# Picking one of the crystals of space group P3m1 by its maximum atomic spin moment

The task is to find, among 13 crystals of space group P3m1, a crystal whose maximum atomic spin moment is 3.9 μB to within 0.2 μB. Each candidate is calculated in turn with PBE, using CP2K. All calculations start from structures that were relaxed with PBEsol in a previous step. From earlier calculations we know the density of states near the Fermi level of each candidate, and these values are collected in the table that follows.

\begin{tabular}{lr}
\hline
candidate & DOS within 0.2 eV of the Fermi level (states/eV per atom) \\
\hline
MnZnCd2O4 & 0.085 \\
MnCrGeP & 0.801 \\
Co3Ru2W & 1.113 \\
CoHgSeO & 0.747 \\
Co3NiSiGe & 0.673 \\
VMnCS & 0.642 \\
LaTiO3 & 0.872 \\
Co2TeO & 0.614 \\
NiAgIr2 & 1.393 \\
MnFe2PtGe2 & 0.618 \\
MnSnPN & 0.498 \\
MnCrTeS & 0.474 \\
MnCrAsP & 0.719 \\
\hline
\end{tabular}

The choice of candidates is guided by earlier results for crystals of space group P3m1, in which a higher density of states near the Fermi level mostly comes with a smaller maximum atomic spin moment.

1. The first candidate is MnCrAsP, and the calculation gives 2.5 μB.
2. The result lies below the target. Following the rule of thumb, we pick a crystal whose density of states near the Fermi level is lower, namely MnCrTeS (0.474 states/eV per atom), and obtain 4.0 μB.

The calculation for MnCrTeS gives 4.0 μB, within the tolerance, so we stop here after two runs.